Screening films that contain gallium by ionisation energy

One at a time, 14 films that contain gallium are calculated with MS2 in GPAW 26.7.0 until one reaches an ionisation energy of 5.626 eV, within 0.060 eV. Before these calculations, all structures had been relaxed with PBE. From earlier calculations, the candidates have the following band gaps:

```
candidate	crystal structure	film	band gap (eV)
AlGa2SbAs2(100)	I-4m2	4.2 Å	1.187
Ga4As3P(010)	Cm	6.0 Å	0.482
AlGa3As2P2(010)	Cm	9.9 Å	1.105
GaP(11-20)	wurtzite	7.8 Å	2.029
CaGa2As2(11-20)	R-3m	4.0 Å	1.224
Al4GaAs2P3(100)	Imm2	7.9 Å	1.651
AlGa2P3(010)	Imm2	11.7 Å	1.449
NaGaSe2(101)	I4/mcm	9.9 Å	2.341
GaPO4(100)	I-4	7.5 Å	3.328
Al2GaP3(11-20)	P3m1	5.8 Å	0.712
LiGaS2(110)	I-42d	10.0 Å	3.168
LiGaSe2(11-20)	R3m	10.1 Å	1.416
Ga2SbP(110)	Pmn2_1	10.7 Å	1.075
GaAlP2(11-20)	P3m1	9.7 Å	1.996
```

Within films that contain gallium, earlier results indicate that the ionisation energy is mostly higher where the band gap is larger. This guides which candidate comes next.

1. First calculated is AlGa3As2P2(010): 5.438 eV.
2. This is too low, so the next candidate has a larger band gap: CaGa2As2(11-20), at 1.224 eV. It gives 4.208 eV.
3. Contrary to the rule, the result for CaGa2As2(11-20) is further from the target. Other factors besides the band gap play a part, and the search proceeds. Since the result lies below the target, NaGaSe2(101) comes next, with a larger band gap of 2.341 eV. Its value is 5.600 eV.

This crystal is the one sought, and the search ends.